Using PBE in VASP 6.6.1, we look for the pressure that brings the change in volume per atom of CsYTi2O6 (P4/mmm) to −4.146 %, within 0.200 %. Runs are available at 2.5, 5, 7.5 and 10 GPa and at no other setting, so the answer must be one of these.

At 10 GPa, our first run yields −5.211 %. Our first choice is the setting at one end of the range, and the result is too low. Only one side is left to search. We continue with 7.5 GPa, which gives −4.042 %. With this value inside the tolerance, the search is complete after two runs.